We search 9 films that contain oxygen for one with an electron affinity of 5.33 eV, within 0.10 eV. One candidate at a time is calculated with HSE03 in VASP 6.6.1. All structures had first been relaxed with r2SCAN. The properties were then calculated with another method.

Earlier calculations give the band gap of each candidate, as listed below.

```
candidate       crystal structure    film  band gap (eV)
TiSiO4(010)                  Cmmm  15.7 Å          2.087
ZrHfTi2O8(100)               Imm2  10.1 Å          2.997
HfGeN2O(010)                   Cc  12.3 Å          2.713
BiVO4(001)                 I4_1/a   8.7 Å          2.873
Zn2AgBO4(100)               I-42m  11.8 Å          1.867
MgZnO2(11-20)                 R3m   8.1 Å          3.192
ZnO(110)                rock salt   4.5 Å          0.169
ScOF(010)                  P2_1/c   5.1 Å          3.301
NbInO4(001)                  P2/c   5.1 Å          3.847
```

Among films that contain oxygen, a larger band gap mostly goes with a smaller electron affinity, as earlier results show. We use this to choose among the candidates.

We start with ZrHfTi2O8(100), which gives 4.94 eV.

To raise the result, we choose a smaller band gap. The candidate HfGeN2O(010) (2.713 eV) gives 2.70 eV.

The result for HfGeN2O(010) moved away from the target, against the rule of thumb. So the band gap does not decide everything. The search continues. To raise the result, we choose a smaller band gap. The candidate Zn2AgBO4(100) (1.867 eV) gives 5.33 eV.

The value is within the tolerance. This crystal is therefore the one sought, and the search ends after three runs.